Selection from crystals that contain titanium by minimum direct gap

A crystal with a minimum direct gap of 1.1 eV, within 0.1 eV, was sought among 8 crystals that contain titanium. The minimum direct gap was calculated for one candidate after another with r2SCAN+rVV10 in VASP 6.6.1.

The volume per atom of each candidate is known from earlier calculations and is listed below.

```json
[
  {"candidate": "TiSn3SeS7 (P3m1)", "volume per atom (Å³)": 22.679},
  {"candidate": "TiCoSb (half-Heusler)", "volume per atom (Å³)": 16.614},
  {"candidate": "HfTiPb2O6 (Fm-3m)", "volume per atom (Å³)": 12.868},
  {"candidate": "TiSiO4 (F-43m)", "volume per atom (Å³)": 20.470},
  {"candidate": "TiSnSe4 (P3m1)", "volume per atom (Å³)": 24.590},
  {"candidate": "TiSnPb2O6 (P4/mmm)", "volume per atom (Å³)": 12.709},
  {"candidate": "BaSrTi2O6 (Fm-3m)", "volume per atom (Å³)": 12.300},
  {"candidate": "ZrTiI2N2 (Pmm2)", "volume per atom (Å³)": 22.598}
]
```

Among crystals that contain titanium, earlier results indicate that the minimum direct gap is mostly smaller where the volume per atom is larger. This served as a guide in the search.

For TiSn3SeS7, the first candidate, the minimum direct gap came out as 0.4 eV. Too low, so the search moved to a smaller volume per atom, choosing TiSiO4 at 20.470 Å³. It gave 4.8 eV. A straight line through the last two results puts the target at a volume per atom of about 22.328 Å³. Of the candidates left, ZrTiI2N2 comes nearest (22.598 Å³), and it gave 0.8 eV. No crystal meeting the criteria was identified in three runs. A volume per atom in the range 20.470 Å³ to 22.598 Å³ is indicated by the results and by the rule used for the search, but no candidate that has not yet been tried lies in that range. The best result, 0.8 eV, was obtained for ZrTiI2N2.